Among 12 crystals that contain magnesium, we want one whose maximum zone-centre phonon frequency without LO shift comes to 534.7 cm⁻¹, within 10.0 cm⁻¹. Calculations run one candidate at a time with MACE-MPA-0 in MACE 0.3.16.

The table below lists the bulk modulus for each candidate, taken from earlier calculations.

| candidate | structure | bulk modulus (GPa) |
|---|---|---|
| MgHg3S4 | Pm | 49.2 |
| MgZn6O7 | Imm2 | 127.8 |
| MgBi2O6 | Cmmm | 114.1 |
| MgInAgSe3 | Cm | 41.6 |
| MgZn4O8 | F-43m | 67.0 |
| Mg2ZnCuO4 | Amm2 | 106.8 |
| Li2Mg2Pb2O5 | P-3m1 | 101.0 |
| MgZnCuO3 | P3m1 | 116.1 |
| Ca2MgS3 | Immm | 60.0 |
| Mg3Cd5SeS7 | P3m1 | 50.4 |
| Ca2MgTe3 | Cc | 30.1 |
| Mg2ZnHgO4 | P4/mmm | 135.9 |

In earlier results for crystals that contain magnesium, the ones whose bulk modulus is higher mostly have a maximum zone-centre phonon frequency without LO shift that is higher, so the bulk modulus is a useful guide here. Our first calculation is for MgHg3S4 and gives 302.1 cm⁻¹. Below the target. MgBi2O6 has a higher bulk modulus, 114.1 GPa, and gives 616.5 cm⁻¹. A linear estimate based on the last two results gives a bulk modulus of roughly 97.2 GPa. Among those left, Li2Mg2Pb2O5 is closest at 101.0 GPa. Its result is 538.0 cm⁻¹. So this is the one, and no further candidates need checking.